# Finding the biaxial strain in the (111) plane that gives CuBC4N4 (P-43m) the wanted volume per atom

To find at which biaxial strain in the (111) plane the volume per atom of CuBC4N4 (P-43m) comes to 15.28 Å³, within 0.02 Å³, we ran calculations with r2SCAN+D3(BJ) in the unnamed code. Calculations can be run only at the following settings: -2.4, -1.2, 0, +1.2 and +2.4 %.

Starting at +1.2 %, the calculation gives 15.56 Å³.

The value so far is too high. Since stretching a crystal usually gives it more volume, the next run moves to 0 %, which gives 15.49 Å³.

A linear estimate from the last two runs puts the target at about -3.6 %. We run the nearest available setting, -2.4 %, and get 15.28 Å³.

The run at -2.4 %, with 15.28 Å³, meets the target of 15.28 Å³. This took three runs in total.